**Tuning KTlO (C2/m) to a chosen density by varying the strain along [100] under uniaxial stress**

The question here is at which strain along [100] under uniaxial stress the density of KTlO (C2/m) reaches 5.79 g/cm³, within 0.01 g/cm³. We answer it with PET-OMat-S calculations in UPET. Runs can be done at -0.8, 0, +0.8 and +1.6 %, but not at any setting in between or beyond.

At 0 %, the first result is 5.76 g/cm³.
The current result is too low. Given that stretching a crystal usually lowers its density, the setting −0.8 % is the sensible next step, and it yields 5.79 g/cm³.
That falls close enough to 5.79 g/cm³, and the search is done.